Finding the biaxial strain in the (0001) plane that gives NiTe2 (CdI2 type) the mean nearest-neighbour distance I want

The aim is to locate the biaxial strain in the (0001) plane for which the mean nearest-neighbour distance of NiTe2 (CdI2 type) comes to 2.5728 Å within 0.0020 Å, using LDA in CP2K 2026.2. The calculations can only be done at -2, -1, 0, +1 and +2 %, not at values in between.

A first calculation at 0 % comes out at 2.5611 Å. At this point the result is too low. We know that stretching a crystal usually moves its atoms apart, so the search moves to +2 %, and that run gives 2.5835 Å. Following a linear estimate based on the last two runs, the target lies near +1.0 %. The nearest available choice, +1 %, gives 2.5720 Å. That falls within the tolerance, so no further runs are needed.